## Determination of the biaxial strain in the (0001) plane at which AlGa3O6 (R3) attains a target volume per atom

It was to be determined at which biaxial strain in the (0001) plane the volume per atom of AlGa3O6 (R3) comes to 9.064 Å³ within 0.030 Å³. Calculations were performed with SIESTA 5.4.2 at the LDA level. No runs can be carried out except at -1.5, 0, +1.5 and +3 %.

The starting point was 0 %, for which 9.229 Å³ was found.

A value that is too high has been obtained up to this point. Since stretching a crystal usually gives it more volume, the setting -1.5 % is selected next, and the result is 9.052 Å³.

This lies within the tolerance, and the search is ended.